Tuning the mean nearest-neighbour distance of Ga5InAs5P (Cm) by varying the biaxial strain in the (010) plane

Search over biaxial strain in the (010) plane for Ga5InAs5P (Cm), target mean nearest-neighbour distance 2.494 Å within 0.003 Å, using PBE+D3(BJ) in SIESTA. The settings are limited to -1.5, 0, +1.5 and +3 %.

Beginning at 0 %: 2.458 Å. The result so far is too low, and stretching a crystal usually moves its atoms apart. +1.5 % is therefore next and gives 2.477 Å. A straight line through the last two results points to about +2.8 %. +3 % is the nearest setting and gives 2.493 Å. That meets the target of 2.494 Å within tolerance after three runs. Search complete.

Below is every run from this text, in run order.

```
strain (%)	mean nearest-neighbour distance (Å)
0	2.458
1.5	2.477
3	2.493
```